Which pressure gives Si3Ge (P2_1/m) a minimum optical phonon frequency of 63.11 cm⁻¹, within 0.70 cm⁻¹? We address this with PBE calculations in VASP. Calculations are available only at 0, 1.5, 3 and 4.5 GPa.

The initial setting is 0 GPa. It yields 71.65 cm⁻¹. Starting from the end of the range gives a value that exceeds the target. All remaining settings lie on one side. The next choice is 1.5 GPa, giving 69.06 cm⁻¹.

We draw a straight line through the last two results. It reaches the target at about 4.9 GPa. At 4.5 GPa, the nearest option, we obtain 57.31 cm⁻¹. A linear estimate places the target near 3.0 GPa. The closest available setting is 3 GPa. The run gives 63.31 cm⁻¹. At 3 GPa, we obtain 63.31 cm⁻¹. This satisfies the target of 63.11 cm⁻¹.

The following table records each run in the sequence in which it was carried out.

```
pressure (GPa)  min. optical phonon at Γ (cm⁻¹)
0                                         71.65
1.5                                       69.06
4.5                                       57.31
3                                         63.31
```